# Search among crystals that contain germanium for a target elastic constant C44

Which of 10 crystals that contain germanium has an elastic constant C44 of 20 GPa, within 2 GPa? Candidates are run in turn with SevenNet-l3i5 in SevenNet.

The candidates and their formation energies, as obtained in earlier calculations, are listed here.

```
candidate,structure,formation energy (eV/atom)
TiNiGe,half-Heusler,-0.711
In2CdGeO6,R3,-1.479
SiGeSn2,P3m1,0.135
MgHgGeSnO6,R3,-1.545
LaSiGe,I-4m2,-0.684
Ge3Pb,P3m1,0.157
Mn3Ni3Ge2,R-3m,-0.175
VFeNiGe,F-43m,-0.193
Sr2GePbO6,Fm-3m,-1.903
GeSn,zinc blende,0.007
```

Earlier results for crystals that contain germanium show that those with a higher formation energy mostly have a lower elastic constant C44. This guides the choice of candidates.

Run 1: Mn3Ni3Ge2, 45 GPa.

The result is too high. Ge3Pb, with a higher formation energy (0.157 eV/atom), follows and gives 12 GPa.

Linear estimate from the last two points: formation energy about 0.077 eV/atom. The closest remaining candidate is SiGeSn2, at 0.135 eV/atom, which yields 19 GPa.

That matches the target of 20 GPa, so this crystal is the one sought. The search is complete after three runs.